Which of 15 crystals that contain hafnium has a density of states near the Fermi level of 0.587 states/eV per atom, within 0.020 states/eV per atom? The density of states near the Fermi level is calculated for one candidate at a time with revPBE in FLEUR. The crystal structures were relaxed beforehand with a different method, PBEsol.

The following table shows each candidate with its known mean atomic mass.

```
candidate  structure  mean atomic mass (u)
HfRuP          P-62m                103.51
ErHf         WC type                172.88
Zr2HfCN2        I4mm                 66.83
HfN        rock salt                 96.25
Hf4TiC5         R-3m                 82.19
Hf4VC5          R-3m                 82.50
Hf4AlGaC2      P-6m2                104.34
HfAlTlBi2      P-4m2                165.56
HfVSiGe         Pmm2                 82.54
HfB2          P6/mmm                 66.70
HfSiTe        P4/nmm                111.39
Zr3HfSi4          Pm                 70.56
Hf4CdPt         C2/m                170.24
HfNbSi          P3m1                 99.83
ZrHfC            R3m                 93.91
```

Earlier results for crystals that contain hafnium show that those with a higher mean atomic mass mostly have a higher density of states near the Fermi level. This rule guides the choice of the next candidate. Candidate 1 is Hf4AlGaC2, with a calculated density of states near the Fermi level of 0.294 states/eV per atom. The value is short of the target, so a crystal with a higher mean atomic mass comes next. For HfSiTe, with 111.39 u, the result is 0.156 states/eV per atom. For HfSiTe, the value went the wrong way, contrary to the rule of thumb. This shows that the mean atomic mass is not the only factor. We continue. To raise the result, we choose a higher mean atomic mass. The candidate Hf4CdPt (170.24 u) gives 0.602 states/eV per atom. No further crystals need to be checked, because this result is within the tolerance. This crystal is the one that was looked for.